Calculations with PBEsol in VASP 6.6.1 determine the biaxial strain in the (110) plane at which the mean nearest-neighbour distance of ZrWTe8 (P422) comes to 2.832 Å, within 0.001 Å. Runs are available only at -2, -1, 0, +1 and +2 %.

At 0 %, the first result is 2.840 Å. It is known that stretching a crystal usually moves its atoms apart. The value so far being too high, -2 % was chosen next and gave 2.832 Å. The value is close enough to the target, so no further run is needed. The search took two runs.